Searching crystals of space group R3m that contain phosphorus for a chosen formation energy

We looked among 10 crystals of space group R3m that contain phosphorus for one whose formation energy came to -0.27 eV/atom, within 0.01 eV/atom, calculating one candidate after another with PBE+D3 in CP2K. The table below shows the volume per atom for every candidate, taken from earlier calculations.

<table>
<tr><th>candidate</th><th>volume per atom (Å³)</th></tr>
<tr><td>Al5Sb4P</td><td>27.8</td></tr>
<tr><td>Al2PN</td><td>15.0</td></tr>
<tr><td>In2SbP</td><td>30.9</td></tr>
<tr><td>AlGaSbP</td><td>25.1</td></tr>
<tr><td>Ga5Sb4P</td><td>27.7</td></tr>
<tr><td>Al2Ga3Sb3P2</td><td>25.7</td></tr>
<tr><td>Al5In2As5P2</td><td>24.0</td></tr>
<tr><td>AlIn3SbP3</td><td>26.8</td></tr>
<tr><td>Ga3In2As4P</td><td>25.1</td></tr>
<tr><td>Ga6InSb5P2</td><td>27.9</td></tr>
</table>

Among crystals of space group R3m that contain phosphorus, a larger volume per atom had mostly gone together with a higher formation energy in earlier results. The search made use of this.

The first candidate was Al2PN, with a formation energy of -0.76 eV/atom. With the result too low, the next pick was AlIn3SbP3, whose volume per atom was larger at 26.8 Å³. It gave -0.25 eV/atom. Fitting a straight line to the two latest results gave a volume per atom of about 26.3 Å³. The nearest remaining candidate, Al2Ga3Sb3P2 with 25.7 Å³, yielded -0.28 eV/atom. This settled it: Al2Ga3Sb3P2 reached -0.28 eV/atom, meeting the target of -0.27 eV/atom after three runs.